Target: band gap of 0.50 eV ± 0.10 eV among 12 crystals that contain aluminium. Candidates are calculated one by one with r2SCAN+D3(BJ) in the unnamed code. The calculations used structures previously relaxed with r2SCAN. Already available for all candidates is the mean atomic mass:

| candidate | mean atomic mass (u) |
|---|---|
| Al2GaInSbAs3 (Cm) | 73.1 |
| YAl2InO6 (Cm) | 35.4 |
| Al2Cd3SnO8 (Cm) | 45.6 |
| AlCu3Ag3Sn (Pm) | 82.5 |
| AlGa3P2N2 (Cm) | 40.8 |
| Nb3AlC2 (P6_3/mmc) | 55.0 |
| LuYAl2O6 (Imm2) | 41.4 |
| ScAl2GaN4 (Pm) | 28.1 |
| Al2Ga2SnO8 (C2/m) | 33.9 |
| Sc3AlGa2N6 (Cm) | 32.1 |
| Sc2AlIn2N5 (C2/m) | 41.7 |
| NbAlO4 (Pbcn) | 30.6 |

For crystals that contain aluminium, earlier results link mean atomic mass and band gap: where the mean atomic mass is higher, the band gap is mostly smaller. This sets the order of the search. Starting with NbAlO4: 3.20 eV. Too high. Nb3AlC2, whose mean atomic mass is 55.0 u, is higher in mean atomic mass and gives 0.00 eV. From the last two results on a straight line, the target lies at about 51.2 u in mean atomic mass. The run on Al2Cd3SnO8 (45.6 u) gives 1.40 eV. After three runs, no crystal was found. The search rule and the results point to a mean atomic mass from 45.6 u to 55.0 u. No remaining candidate lies in that window. Closest so far: Nb3AlC2, with 0.00 eV.